The question is which of 13 films that contain selenium has an ionisation energy of 5.91 eV, within 0.05 eV. The ionisation energy is calculated with LDA in CP2K, one candidate at a time. Structures were not relaxed in this step. They had been relaxed beforehand with r2SCAN. The band gap of each candidate is known from earlier calculations. The values are listed below.

\begin{tabular}{lrrr}
\hline
candidate & crystal structure & film & band gap (eV) \\
\hline
CaSe(001) & rock salt & 14.7 Å & 2.071 \\
Zn2CdSe3(11-20) & P3m1 & 4.1 Å & 2.212 \\
Mg3Se2S(11-20) & P3m1 & 6.2 Å & 2.509 \\
Cd5Se4S(100) & Immm & 3.9 Å & 1.443 \\
Cd3Te2Se(010) & Imm2 & 6.7 Å & 1.456 \\
ZnCd2Se2S(100) & I-4m2 & 8.4 Å & 1.413 \\
Cd3SeS2(11-20) & P-3m1 & 3.9 Å & 0.945 \\
TlAgSe(010) & Pnma & 11.5 Å & 0.876 \\
Zn5SeS4(100) & Imm2 & 5.7 Å & 2.283 \\
SnSeS(110) & Imma & 10.6 Å & 0.477 \\
Sn2Pb3Se4S(11-20) & R3m & 8.5 Å & 0.874 \\
Pb5Se2S3(11-20) & R-3m & 8.5 Å & 1.070 \\
Zn2CdSeS2(100) & I-4m2 & 7.9 Å & 1.708 \\
\hline
\end{tabular}

The choice of candidates relies on earlier results for films that contain selenium. There, the ionisation energy mostly rises with the band gap. Those with a larger band gap mostly have a higher ionisation energy. Run 1: Sn2Pb3Se4S(11-20). Result: 4.70 eV. The last result is too low. A crystal with a larger band gap is next. This is Mg3Se2S(11-20), with a band gap of 2.509 eV. It gives 6.02 eV. Linear estimate: band gap of about 2.373 eV. Nearest remaining candidate: Zn5SeS4(100), at 2.283 eV. Result: 6.00 eV. A linear estimate from the last two results gives a band gap of about 1.266 eV. The closest remaining candidate is ZnCd2Se2S(100), with 1.413 eV. Its result is 5.81 eV. A straight line through the last two results puts the target at a band gap of about 1.871 eV. Among those left, Zn2CdSeS2(100) comes nearest, at 1.708 eV. It gives 5.90 eV. This crystal is the one sought. The search ends after five runs.